We now ask at which thickness of a film with (001) faces the ionisation energy of AlN (rock salt) reaches 4.968 eV, to within 0.006 eV, and we answer this with calculations using LDA in CP2K 2026.2. The only settings at which we can run the calculation are 6.1, 8.1, 10.1 and 12.2 Å.

The search opens with a run at 6.1 Å, which gives 5.056 eV. A value that is too high at an end of the range tells us which way to go, since settings exist on one side only. The next step is 10.1 Å, and this run gives 4.964 eV. This meets the target of 4.968 eV within the tolerance, which brings the search to an end.